The search looks among 10 crystals of space group P-43m for one with a band gap of 2.6 eV, within 0.1 eV. Candidates are calculated one by one with PBEsol0 in VASP. Geometries were taken from a prior relaxation with PBEsol.

The candidates and their known mean atomic masses are:

```
candidate,mean atomic mass (u)
Hg4SeS3,122.2
YSc3Pt4Sb4,124.3
La4Pt4Bi3Sb,173.7
La4Pt4BiSb3,159.2
GaAl3As4,56.3
Al4Sb3P,63.0
Hg4Se3S,133.9
Al3GaSb4,79.7
Y3ScPt4Sb4,131.6
Al4As3P,45.5
```

The choice among crystals of space group P-43m is guided by earlier results. Within crystals of space group P-43m, a higher mean atomic mass mostly comes with a smaller band gap.

The first candidate is Hg4Se3S, with a band gap of 0.8 eV.

Too low, so the search moves to a lower mean atomic mass. Al4As3P, with 45.5 u, gives 2.6 eV.

This crystal meets the target of 2.6 eV, so the search stops here.